Among 14 films that contain tellurium, we seek one whose electron affinity is 3.873 eV within 0.060 eV, calculating candidates one by one with HSE06 in VASP 6.6.1. Structural relaxation preceded these calculations and used PBEsol. Values of the band gap, known from earlier calculations, are given for each candidate in the table below.

| candidate | crystal structure | film | band gap (eV) |
|---|---|---|---|
| Mg2TeS(11-20) | P3m1 | 10.7 Å | 3.3 |
| Sn2TeS(11-20) | R-3m | 4.3 Å | 1.6 |
| YAgTe2(100) | P-42_1m | 10.4 Å | 1.2 |
| CdHgTeSe(11-20) | – | 9 Å, Se at the surface | 1.4 |
| ZnCd2Te3(11-20) | P3m1 | 4.5 Å | 2.9 |
| CdHgTeS(11-20) | P3m1 | 6.6 Å | 2.2 |
| InTe(101) | I4/mcm | 8.1 Å | 0.6 |
| HgZnTe2(11-20) | R3m | 4.4 Å | 2.5 |
| BaTe(110) | rock salt | 19.7 Å | 1.9 |
| Ge3Te2S(010) | Cm | 4.0 Å | 1.2 |
| CaCdTe2(110) | – | 9 Å, Cd at the surface | 0.8 |
| GeSn4Te5(11-20) | R-3m | 4.4 Å | 1.0 |
| BaAl2Te4(100) | I422 | 4.2 Å | 2.9 |
| Sb4Te5Se(010) | C2/m | 4.2 Å | 1.8 |

The choice is guided by earlier results for films that contain tellurium: in these, a larger band gap mostly comes with a smaller electron affinity.

The search opens with HgZnTe2(11-20), at 3.176 eV. This is too low, so a crystal with a smaller band gap is next: Sn2TeS(11-20), with 1.6 eV. It gives 3.503 eV. A straight line through the last two results puts the target at a band gap of about 0.6 eV. Of the remaining candidates, InTe(101) comes nearest with 0.6 eV and gives 3.845 eV. This crystal is the one sought, which ends the search after three runs.